You vary the pressure for Rb2CuSbCl6 (P-3m1) until its band gap comes to 1.809 eV within 0.009 eV. The calculations run in GPAW 26.7.0 with revPBE. A separate PBEsol relaxation fixed the crystal structures before this step. You can run the calculation only at 0, 1.5, 3, 4.5 and 6 GPa.

At 3 GPa, the first calculation yields 1.767 eV. The result falls short of the target. A second run at 0 GPa shows the direction and gives 1.886 eV.

A straight line through the two latest points meets the target at roughly 1.9 GPa. At 1.5 GPa, the nearest setting, the result is 1.815 eV. That meets the target within the tolerance. The search ends here, after three runs.